## Screening films with (100) faces by ionisation energy

Among 13 films with (100) faces, which one reaches an ionisation energy of 4.0 eV, to within 0.2 eV? Candidates are calculated one by one with PBEsol in GPAW. For each candidate, the table below lists the mean nearest-neighbour distance from earlier calculations.

```
candidate         crystal structure    film  mean nearest-neighbour distance (Å)
Al5AsP4(100)                   Imm2   3.9 Å                                2.309
Sr2HfTiO6(100)                 I4/m  11.2 Å                                2.046
Zn3TeSeS(100)                  Imm2   4.0 Å                                2.336
In3As2P(100)                   Imm2   4.3 Å                                2.528
RbLiSe(100)                  P4/nmm  16.0 Å                                2.830
GeSnO4(100)                 P-42_1m   6.9 Å                                1.897
AlIn2P3(100)                  I-4m2   8.1 Å                                2.438
BaTe3(100)                  P-42_1m  11.9 Å                                3.122
Pb2SeS(100)                  Pmn2_1   6.4 Å                                2.688
K3AuGe4(100)                   Pmmn  16.4 Å                                2.799
Ga3SbAs2(100)                  Imm2   4.1 Å                                2.452
HfSiO4(100)                 P-42_1m   4.5 Å                                1.701
Sc2GeTe2Se2(100)               Imm2   5.6 Å                                2.608
```

For films with (100) faces, those whose mean nearest-neighbour distance is larger have mostly had an ionisation energy that is lower, according to earlier results. That guides which candidate comes next.

Pb2SeS(100) is calculated first and gives 4.5 eV.

Since the value is too high, a larger mean nearest-neighbour distance is needed. RbLiSe(100) has 2.830 Å and gives 4.0 eV.

With this, the crystal that meets the target of 4.0 eV is found, and the search ends.